**Selection among crystals that contain gallium by formation energy**

Calculations with AM05 in SIESTA are carried out on 13 crystals that contain gallium, one at a time, to find one with a formation energy of -0.647 eV/atom, within 0.080 eV/atom. The mean atomic mass is already known for each candidate and is listed in the following table.

| candidate | structure | mean atomic mass (u) |
|---|---|---|
| AlGaInSb3 | P3m1 | 96.1 |
| Ga3In5Te8 | C2 | 112.8 |
| Ga2InSb3 | Imm2 | 103.3 |
| GaAg2Au | P-6m2 | 120.6 |
| ScGa3O6 | R3 | 35.0 |
| Ga3In5P8 | C2 | 64.4 |
| Ga2PbTe4 | Cccm | 122.4 |
| Al2GaInSb4 | P-4m2 | 90.7 |
| GaInCu2O4 | P-3m1 | 47.0 |
| Ga2CdS4 | I-4 | 54.3 |
| AlGaIn2Sb4 | P-42m | 101.7 |
| Ga4PN3 | P-43m | 44.0 |
| AlGaIn2O6 | R3 | 42.2 |

In earlier results for crystals that contain gallium, those with a higher mean atomic mass have mostly shown a higher formation energy. The search makes use of this relation when selecting candidates.

1. Starting with ScGa3O6, the result obtained is -2.257 eV/atom.
2. The value lies below the target. The search therefore moves to AlGaIn2Sb4, whose mean atomic mass of 101.7 u is higher, and obtains -0.106 eV/atom.
3. Fitting a straight line to the last two points gives a mean atomic mass of roughly 84.9 u for the target. Among the candidates left, Al2GaInSb4, with 90.7 u, is closest. Its result is -0.105 eV/atom.
4. The outcome for Al2GaInSb4 runs against the rule of thumb, as it moves away from the target. The mean atomic mass is therefore not a complete guide, and further candidates are considered. As the result is too high, a candidate with a lower mean atomic mass is taken next. For Ga3In5P8 (64.4 u), the calculation gives -0.058 eV/atom.
5. Contrary to expectation, the result for Ga3In5P8 is further from the target. The mean atomic mass alone does not account for the behaviour, and the search continues. As the result is too high, a candidate with a lower mean atomic mass is taken next. For AlGaIn2O6 (42.2 u), the calculation gives -1.966 eV/atom.
6. From the last two results, a linear estimate indicates a mean atomic mass of approximately 57.5 u. The next candidate is therefore Ga2CdS4 (54.3 u), with the result -0.690 eV/atom.

The target of -0.647 eV/atom is met by Ga2CdS4, which gives -0.690 eV/atom. In total, six runs were required.